**Target volume per atom of SiGeO4 (P-6m2) and the corresponding pressure**

A volume per atom of 18.76 Å³, within 0.05 Å³, was sought for SiGeO4 (P-6m2) by varying the pressure. All runs were performed with LAK in VASP 6.6.1. The settings available for the runs are limited to 0, 2, 4 and 8 GPa.

A first run was made at 0 GPa and gave 19.05 Å³. The result up to this point was too high. This, together with the fact that pressure lowers the volume per atom, led to 4 GPa being calculated next, and 18.55 Å³ was obtained. A linear estimate from the last two runs places the target near 2.3 GPa. The run was made at 2 GPa, the closest setting available, and gave 18.79 Å³. This meets the target of 18.76 Å³: at 2 GPa, 18.79 Å³ is obtained. The search required three runs.